## Finding the right minimum direct gap among crystals that contain silicon

This search goes through 10 crystals that contain silicon looking for a minimum direct gap of 4.44 eV (tolerance 0.20 eV). Each candidate is calculated on its own, using PBE0@PBE in GPAW 26.7.0. Before these calculations, all structures had been relaxed with PBE.

The mean atomic mass of each candidate is already known:

```
candidate        mean atomic mass (u)
SiPN3 (Amm2)                     20.2
SiGeN2O (Cc)                     28.9
Y2Si2O7 (C2/m)                   31.5
SiSn (C2/c)                      73.4
SiO2 (P3_121)                    20.0
Si2Ge (I-4m2)                    42.9
ZrSi2N4 (Pm)                     29.1
SnSiO4 (P2_1/c)                  35.1
Si2Sn (C2/m)                     58.3
OsSi (P2_13)                    109.2
```

In earlier results for crystals that contain silicon, those with a higher mean atomic mass mostly showed a smaller minimum direct gap. So we lean on the mean atomic mass when choosing.

Run 1 is Si2Ge, and the minimum direct gap comes out as 1.74 eV. Too low, so we chose SiO2, with a lower mean atomic mass of 20.0 u. It gives 8.60 eV. Drawing a straight line through the two latest points suggests a mean atomic mass near 33.9 u. So next is SnSiO4 (35.1 u): 4.38 eV. So this crystal is the one the search was after. Done after three runs.